Goal: pick, from 15 films that contain thorium, a crystal with a surface energy of 1.429 J/m² within 0.040 J/m². The surface energy comes from r2SCAN runs in the unnamed plane-wave code, one candidate at a time. For each candidate, the mean nearest-neighbour distance is known from earlier calculations and appears in the following table.

| candidate | crystal structure | film | mean nearest-neighbour distance (Å) |
|---|---|---|---|
| ThHfSi2O8(100) | I-4m2 | 10.3 Å | 1.7262 |
| ThCd2(11-20) | P6/mmm | 15.1 Å | 3.0672 |
| ThGaRh(10-10) | P-62m | 6.1 Å | 2.6824 |
| ThPd(001) | Pnma | 14.5 Å | 2.9212 |
| ThCu2Si2(100) | I4/mmm | 4.1 Å | 2.4834 |
| ThBi2(100) | P4/nmm | 4.5 Å | 3.1212 |
| ThRh2(10-10) | P6_3/mmc | 8.1 Å | 2.6479 |
| ThRu2B2(001) | Fddd | 5.0 Å | 2.1629 |
| ThSi2(110) | I4_1/amd | 5.8 Å | 2.6031 |
| ThS(110) | rock salt | 6.0 Å | 2.8008 |
| Th2Ga(101) | I4/mcm | 9.1 Å | 3.0501 |
| ThSbTe(100) | P4/nmm | 8.8 Å | 3.1424 |
| ThPb(11-20) | R-3m | 7.0 Å | 3.3091 |
| ThCoSi3(100) | I4mm | 12.4 Å | 2.4022 |
| ThBaTe4(110) | C2/m | 17.1 Å | 3.1184 |

For films that contain thorium, earlier results link a larger mean nearest-neighbour distance to a lower surface energy in most cases, and the search follows this trend.

1. First, Th2Ga(101) yields 1.263 J/m².
2. Below target. Next comes ThPd(001), with a smaller mean nearest-neighbour distance (2.9212 Å), and the result is 1.437 J/m².

That result matches the target within the tolerance, and this crystal is the one the search looks for.